This search targets a density of states near the Fermi level of 0.31 states/eV per atom, within 0.01 states/eV per atom, among 8 crystals of space group P2_1/m that contain germanium. Each candidate is calculated separately with PBEsol in GPAW 26.7.0. The structures used here were obtained from an earlier relaxation with PBE. Known values of mean atomic mass for the candidates are as follows.

| candidate | mean atomic mass (u) |
|---|---|
| NiMoSiGe | 63.84 |
| NiIrSiGe | 87.91 |
| NiPdGe2 | 77.59 |
| Pt2SiGe | 122.72 |
| Pd2SiGe | 78.39 |
| Ni2SiGe | 54.53 |
| CoNiSiGe | 54.59 |
| NiRuSiGe | 65.12 |

For crystals of space group P2_1/m that contain germanium, a lower density of states near the Fermi level has mostly been found together with a higher mean atomic mass, and the selection relies on this.

First, NiPdGe2 is calculated, yielding 0.34 states/eV per atom.

This is too high, so a crystal with a higher mean atomic mass follows: NiIrSiGe, with 87.91 u. It gives 0.29 states/eV per atom.

Drawing a straight line through the last two results suggests a mean atomic mass near 83.78 u. The nearest remaining candidate is Pd2SiGe (78.39 u), giving 0.31 states/eV per atom.

The search concludes with this crystal, which matches the target.